The aim was a density of 6.957 g/cm³ for InSb (zinc blende), with a tolerance of 0.070 g/cm³, reached by varying the share of Sb replaced by Bi. All runs were done in UPET at the PET-OMAD-S level. Runs were available for 0, 25, 50, 75 and 100 %, and only for these.

At 75 %, the starting point, the result was 6.765 g/cm³. A second run was made at 100 %, because the value was too low and one run did not show the direction. This run gave 7.093 g/cm³. No setting met the tolerance. The target of 6.957 g/cm³ lay between the results for the neighbouring settings 75 % and 100 %, but neither was close enough. The closest was 100 %, with 7.093 g/cm³, and a straight line between the two results reached the target at about 90 %.